The aim is to find the strain along [100] under uniaxial stress at which the minimum direct gap of W2TeS3 (Pmc2_1) reaches 1.129 eV, within 0.009 eV. Calculations with PBE+D3(BJ) in GPAW 26.7.0 answer this. Calculations could be carried out at -3.6, -2.4, -1.2 and 0 % and at no other settings.

Run one is at 0 %, with a result of 1.224 eV.
Since the first setting lies at one end of the range, a result that is too high leaves only one side open. The search moves to −1.2 %. This run gives 1.201 eV.
The last step went the right way but not far enough. The next run is at −2.4 %, further on. It gives 1.154 eV.
A linear estimate from the last two points puts the target near −3.0 %. We run at −3.6 %, the closest setting available. The result is 1.111 eV.
Between −3.6 % and −2.4 % there is no further setting to try. The target of 1.129 eV falls between their results, yet neither is close enough. Of the two, −3.6 % comes closest with 1.111 eV. A straight line through both results crosses the target at roughly −3.1 %.